This entry looks for a formation energy of -0.7388 eV/atom, to within 0.0200 eV/atom, among 13 crystals that contain tungsten, calculating one candidate at a time with MACE-MPA-0+D3(BJ) in MACE. The table below collects the mean nearest-neighbour distance of each candidate, known from previous calculations.

```
candidate    structure  mean nearest-neighbour distance (Å)
WMo3SeS7            Cm                               2.4148
WMo3S8            Imm2                               2.4063
WMoS4            P-6m2                               2.4089
W3MoTeSe3S4         Pm                               2.4665
WMo3S8            Pmm2                               2.4066
W4SeS7              Cm                               2.4168
WMoTeS3         Pmn2_1                               2.4569
WMo2Se3S3           Cm                               2.4455
WMoTe4           P-6m2                               2.7235
W2Mo2SeS7           Cm                               2.4128
W2SeS3          Pmc2_1                               2.4265
WSeS                Cm                               2.4568
W3MoTe3Se5          Pm                               2.5787
```

Guiding the choice: in earlier results for crystals that contain tungsten, those with a larger mean nearest-neighbour distance mostly had a higher formation energy. W4SeS7 is calculated first and gives -0.9056 eV/atom. Too low. Next is W3MoTeSe3S4, which has a larger mean nearest-neighbour distance (2.4665 Å), giving -0.7023 eV/atom. A linear estimate from the last two results places the target near a mean nearest-neighbour distance of 2.4576 Å. The closest remaining candidate is WMoTeS3 (2.4569 Å), which gives -0.7281 eV/atom. Found it. This crystal meets the tolerance after three runs.